Using MACE-MPA-0 in MACE 0.3.16, runs at several settings of the pressure are made until the lattice parameter a of CoMo2 (fluorite) lies within 0.0040 Å of 5.6273 Å. Calculations are available only at 0, 2.5, 5 and 10 GPa.

We start at 0 GPa, which gives 5.7044 Å. Given that pressure usually shortens the lattice parameters and that the present value is too high, the next run uses 5 GPa. Its result is 5.6630 Å.

The last two runs, joined by a straight line, point to about 9.3 GPa. At 10 GPa, the nearest available setting, the result is 5.6268 Å. With this result inside the tolerance, the search is complete after three runs.